**Finding the share of Ti replaced by Nb at which TiC (rock salt) reaches a target Grüneisen parameter**

The aim is the share of Ti replaced by Nb that brings the Grüneisen parameter of TiC (rock salt) to 1.72, within 0.01. Calculations with PBEsol in Quantum ESPRESSO answer this. The accessible settings are limited to 0, 25, 50, 75 and 100 %.

We start at 100 %, which gives 1.86. With the first run at an end of the range and its value too high, the remaining candidates all lie on one side. 50 % comes next and yields 1.72. This meets the target within tolerance, which ends the search.